Runs with PBE in VASP are used to find the strain along [001] under uniaxial stress at which NiPtGe2 (Pmc2_1) reaches a volume per atom of 15.235 Å³. A deviation of up to 0.006 Å³ is accepted. We can run at -2, -1, 0, +1 and +2 %. No other settings are possible.

A run at 0 % comes first. It gives 15.303 Å³. So far the result is too high. Since stretching a crystal usually gives it more volume, the next run uses -1 %. The result is 15.268 Å³. A straight line through the last two runs reaches the target at about -1.9 %. The nearest available setting is -2 %. It gives 15.236 Å³. The run at -2 % gives 15.236 Å³, which meets the target of 15.235 Å³. The search took three runs.

Here are the runs described above, listed in the order made.

| strain (%) | volume per atom (Å³) |
|---|---|
| 0 | 15.303 |
| -1 | 15.268 |
| -2 | 15.236 |